Adjusting the share of Al replaced by Ga to set the longitudinal speed of sound of MgAl2O4 (spinel)

Calculations at the SG4 level in VASP 6.6.1 were used to locate the share of Al replaced by Ga at which MgAl2O4 (spinel) attains a longitudinal speed of sound of 7.4 km/s, to within 0.1 km/s. Runs can be carried out only at 0, 25, 50, 75 and 100 %, with no intermediate settings.

A first calculation at 0 % gives a value of 9.5 km/s. With the first run placed at one end of the range of settings and its result too high, all remaining candidates lie on a single side. Among them, 25 % comes next, and it gives 8.8 km/s. The linear estimate based on the last two runs is about 75 %, and the closest setting that can be used, 75 %, gives 7.8 km/s. According to a linear estimate from the last two runs, the target is reached at about 95 %. At 100 %, the closest available setting, we find 7.3 km/s. The result lies close enough to 7.4 km/s to fall within the tolerance, and no further runs are needed.